It is to be found which of 8 crystals of space group I-4 reaches a maximum zone-centre phonon frequency without LO shift of 746 cm⁻¹ to within 20 cm⁻¹. For this, SevenNet-0+D3(BJ) calculations in SevenNet are run on one candidate at a time. The mean nearest-neighbour distance of each candidate, as known from earlier calculations, is listed in the following table.

\begin{tabular}{lr}
\hline
candidate & mean nearest-neighbour distance (Å) \\
\hline
In2HgS4 & 2.497 \\
ZrHfGe2O8 & 1.848 \\
BSbO4 & 1.551 \\
YNbSi2O8 & 1.742 \\
ZrSi2GeO8 & 1.721 \\
ZrHfGeSnO8 & 1.940 \\
Li2GePbTe4 & 2.706 \\
ZrHfTiGeO8 & 1.876 \\
\hline
\end{tabular}

The selection is guided by a trend seen in earlier results for crystals of space group I-4: where the mean nearest-neighbour distance is larger, the maximum zone-centre phonon frequency without LO shift is mostly lower.

A first calculation was made for In2HgS4, giving 306 cm⁻¹. Since the result was too low, ZrSi2GeO8 was chosen next for its smaller mean nearest-neighbour distance of 1.721 Å. A value of 886 cm⁻¹ was obtained. The last result lies above the target, which points to a crystal with a larger mean nearest-neighbour distance. ZrHfGeSnO8, at 1.940 Å, produces 713 cm⁻¹. Drawing a straight line through the last two results gives a mean nearest-neighbour distance of about 1.898 Å for the target. Among those left, ZrHfTiGeO8 (1.876 Å) is nearest, and it yielded 739 cm⁻¹. Since this crystal meets the target, it is taken as the result of the search, which required four runs.